# Screening crystals of two elements for a target mean nearest-neighbour distance

Goal: a mean nearest-neighbour distance of 1.9399 Å, within 0.0200 Å, among 8 crystals of two elements. One candidate per run, calculated with optB86b-vdW in VASP.

The mean atomic mass is available for all candidates beforehand:

| candidate | mean atomic mass (u) |
|---|---|
| GaPb (I-4m2) | 138.46 |
| ZrN (rock salt) | 52.62 |
| InAg2 (P6_3/mmc) | 110.19 |
| NbN (WC type) | 53.46 |
| TcO2 (P4_2/mnm) | 43.00 |
| Rh3Ru (Cu3Au type) | 102.45 |
| MnZn (CsCl type) | 60.16 |
| Sb2S3 (P-3m1) | 67.94 |

Earlier results for crystals of two elements indicate that those with a higher mean atomic mass mostly have a larger mean nearest-neighbour distance, and the search uses this.

1. Starting with Sb2S3, the result is 2.7204 Å.
2. To lower the result, TcO2 is tried, with a lower mean atomic mass of 43.00 u. It gives 1.9349 Å.

This crystal is the one sought, and the search ends.